### Finding the biaxial strain in the (0001) plane at which LuBO3 (R-3c) has the desired density

For LuBO3 (R-3c), the biaxial strain in the (0001) plane is sought at which the density equals 6.75 g/cm³ to within 0.01 g/cm³. The calculations use PBE+D3(BJ) in CP2K 2026.2. The available settings are limited to -2, -1, 0, +1 and +2 %, and no runs can be made at other values.

The initial run at 0 % gives a value of 6.81 g/cm³. It is known that stretching a crystal usually lowers its density. With the current value too high, this points to +1 % as the next setting, which gives 6.75 g/cm³. Since this is within the tolerance, the search is closed, having taken two runs in total.